Finding a crystal with a target band gap among crystals of space group Cm

We want to find, among 10 crystals of space group Cm, one with a band gap of 0.8 eV (within 0.1 eV). Each candidate is calculated in turn using PBEsol in CP2K 2026.2.

For each candidate we already have the formation energy from earlier calculations:

| candidate | formation energy (eV/atom) |
|---|---|
| Si2Pb5C3 | 0.882 |
| Ba2Sr2CaO5 | -2.692 |
| SbAsTe2S | -0.090 |
| ZnCd3Te4 | -0.345 |
| Au3SiSn3 | -0.079 |
| Cr3WMo2N6 | -0.654 |
| KPH2SeO3 | -1.531 |
| W2MoSi4Ge2 | -0.321 |
| Ca4I5Br3 | -1.975 |
| Sn2Sb2Te5 | -0.150 |

In crystals of space group Cm, the formation energy and band gap have tended to move in opposite directions in earlier results: a higher formation energy mostly means a smaller band gap. That guides the search.

1. I started with KPH2SeO3, whose band gap comes out as 3.7 eV.
2. Too high, so the next choice is Au3SiSn3, whose formation energy is higher at -0.079 eV/atom. The result is 0.0 eV.
3. Fitting a straight line to the last two results suggests a formation energy of about -0.393 eV/atom. Among the remaining candidates, ZnCd3Te4 (-0.345 eV/atom) is nearest, and it gives 0.8 eV.

With this result the crystal counts as a match for 0.8 eV, and no further candidates need to be checked.